Which of 9 crystals of space group Cmm2 has a longitudinal speed of sound of 4.19 km/s, within 0.10 km/s? The longitudinal speed of sound is calculated for one candidate at a time with PET-MAD-S 1.6 in UPET 0.3.1.

Earlier calculations give the volume per atom for each candidate. They are listed below.

```
candidate    volume per atom (Å³)
ZnCd3Te2Se2                 30.24
NbWMo2                      16.34
YScAg2S4                    20.61
Si21Ge2Sn                   22.08
Ta2Si2Ge3C                  16.56
Ir2RuWO8                    10.82
HfSi3Ge2C2                  16.04
Al3GaSb2As2                 26.03
TaCu3As2I2                  25.38
```

For crystals of space group Cmm2, earlier results link volume per atom and longitudinal speed of sound. A larger volume per atom usually comes with a lower longitudinal speed of sound. The next candidate is chosen on this basis. Si21Ge2Sn goes first and gives 7.05 km/s. Since this exceeds the target, the search moves to a larger volume per atom. ZnCd3Te2Se2 has 30.24 Å³ and gives 3.46 km/s. The result lies below the target. Next is Al3GaSb2As2, with a smaller volume per atom of 26.03 Å³. It gives 4.85 km/s. Nothing was found in three runs. By the search rule and the results so far, the volume per atom of the wanted crystal lies between 26.03 Å³ and 30.24 Å³. No candidate left to try falls there. The closest was Al3GaSb2As2's, 4.85 km/s.